I want the mean nearest-neighbour distance of CsK3 (P4/mmm) to come to 4.625 Å, within 0.040 Å, and I search for the share of K replaced by Na that achieves this with PBEsol calculations in VASP. Keep in mind that the calculations cover just 0, 33.3, 66.7 and 100 %. Values in between were not computed.

I begin with 100 %, which yields 3.807 Å. Because the first setting was already the last one available in its direction, a value that is too low leaves me with one side to search. I pick 33.3 % and obtain 4.337 Å.

The last step went the right way but not far enough, so I go further, to 0 %. This gives 4.611 Å. This is within the tolerance of the target, so I stop here after three runs.

I summarize the runs described so far in this table, keeping the order in which they were done.

```
share replaced (%)  mean nearest-neighbour distance (Å)
100                                               3.807
33.3                                              4.337
0                                                 4.611
```